The aim is to find, among 9 crystals that contain copper, one with a c-axis thermal expansion coefficient at 300 K of 13 ×10⁻⁶/K, within 1 ×10⁻⁶/K. Candidates are calculated one by one with PBEsol in Quantum ESPRESSO. The formation energy of each candidate is known from previous calculations:

| candidate | formation energy (eV/atom) |
|---|---|
| Al3Cu (I4/mmm) | -0.04 |
| AlCuO2 (P6_3/mmc) | -2.12 |
| CuIr (WC type) | 0.14 |
| CuI (wurtzite) | -0.28 |
| CuScO2 (P6_3/mmc) | -2.43 |
| CuW (P4/nmm) | 0.34 |
| AlCu (WC type) | -0.13 |
| Al2Cu (I4/mcm) | -0.18 |
| BaCu2Se2 (I4/mmm) | -0.88 |

In earlier results for crystals that contain copper, the c-axis thermal expansion coefficient at 300 K is mostly larger when the formation energy is higher. This is used to choose the next candidate.

1. For CuW, the first candidate, the c-axis thermal expansion coefficient at 300 K comes out as 15 ×10⁻⁶/K.
2. This is too high, so the next candidate has a lower formation energy: CuIr, with 0.14 eV/atom. It gives 13 ×10⁻⁶/K.

This crystal meets the criterion, so no further candidates are checked.